### Selection by longitudinal speed of sound among crystals of three elements

Which of 11 crystals of three elements has a longitudinal speed of sound of 2.6 km/s, within 0.2 km/s? The longitudinal speed of sound is calculated with PBEsol in VASP, one candidate at a time. Values of mean nearest-neighbour distance for the candidates, taken from earlier calculations:

```
candidate         structure  mean nearest-neighbour distance (Å)
Rb2SnCl6              Fm-3m                                 2.70
SrSnO3     cubic perovskite                                 2.20
MgPb2S3               P-3m1                                 2.79
Sn3PbO8                Immm                                 2.08
Ga2CoIr              P4/mmm                                 2.55
Y3GaN4                 Cmmm                                 2.30
TiSiO4               Pmn2_1                                 1.82
KMnBi                P4/nmm                                 3.03
Sc5InN6               P-3m1                                 2.24
ZrAl2Cu              P4/nmm                                 2.71
SnSiO4                F-43m                                 1.66
```

For crystals of three elements, earlier results link a larger mean nearest-neighbour distance mostly to a lower longitudinal speed of sound. The search uses this to choose candidates. The search starts with Sn3PbO8, whose longitudinal speed of sound comes out as 6.0 km/s. The result is too high, so Rb2SnCl6 follows, with a larger mean nearest-neighbour distance of 2.70 Å. It yields 2.6 km/s. The result is within the tolerance, and this crystal is the one sought.